The aim is to find which of 8 crystals that contain boron has a transverse speed of sound of 5.8 km/s, to within 0.1 km/s. The transverse speed of sound is calculated for one candidate at a time with PET-OMAD-S in UPET 0.3.1. The volume per atom of each candidate, known from earlier calculations, is listed below.

| candidate | volume per atom (Å³) |
|---|---|
| AlB5N6 (P3m1) | 6.6 |
| NbMoB4 (P6/mmm) | 8.8 |
| Al6GaBN8 (P-42m) | 9.9 |
| TiV2B6 (R-3m) | 7.9 |
| Ti2AlB6 (R-3m) | 8.4 |
| ZrV2B6 (R-3m) | 8.5 |
| GaBAs2 (P3m1) | 17.9 |
| TiMo2B6 (R-3m) | 8.5 |

The choice is guided by earlier results for crystals that contain boron: in these, the transverse speed of sound is mostly lower where the volume per atom is larger.

Starting with GaBAs2, the result is 3.2 km/s.

As the result is too low, the search moves to a smaller volume per atom, choosing Al6GaBN8 (9.9 Å³). This gives 5.8 km/s.

With this result the crystal sought has been found, and the search ends.